We want to find the biaxial strain in the (0001) plane at which the effective electron mass of Ti2AgSbO6 (R3) comes to 1.225 mₑ, to within 0.005 mₑ, and use PBE calculations in Quantum ESPRESSO for this purpose. We cannot choose the setting freely, because runs are possible only at -2.25, -1.5, -0.75 and 0 %.

The first run, at -1.5 %, gives 1.257 mₑ. The result is too high, but from one point we cannot yet see the direction. A second run at -0.75 % gives 1.288 mₑ. The linear estimate from the last two runs is about -2.27 %. The nearest available setting is -2.25 %, and there the value is 1.224 mₑ. Since this lies within the tolerance, no further runs are needed. In total the search took three runs.